Out of 11 crystals that contain aluminium, we look for one with a band gap of 3.90 eV, within 0.05 eV, and compute the band gap one candidate at a time with LDA in CP2K 2026.2.

The table below collects the mean nearest-neighbour distance of each candidate, as earlier calculations give it.

```
candidate    structure  mean nearest-neighbour distance (Å)
AlGa2BP4           R3m                                 2.19
AlGaAg2Te4         I-4                                 2.64
AlGaInSb3         Imm2                                 2.67
Al2In2As3P         R3m                                 2.47
Al2Ge2O7          C2/c                                 1.72
YScAlN3           Imm2                                 2.14
AlIn3Bi2Sb2         Cm                                 2.75
AlGaBi2Sb4       I-42m                                 2.74
Al3GaAs2P2          Pm                                 2.37
Y3Sc2AlN6         P2/m                                 2.24
ScAl2InS6           Cm                                 2.34
```

For crystals that contain aluminium, earlier results tell us something useful: when the mean nearest-neighbour distance is larger, the band gap is mostly smaller. So we let the mean nearest-neighbour distance steer the search.

Our first calculation, for ScAl2InS6, gives a band gap of 1.36 eV.

That is too low, so we pick a crystal with a smaller mean nearest-neighbour distance: Al2Ge2O7, at 1.72 Å, which gives 3.91 eV.

This crystal fits 3.90 eV, and the search ends here after two runs.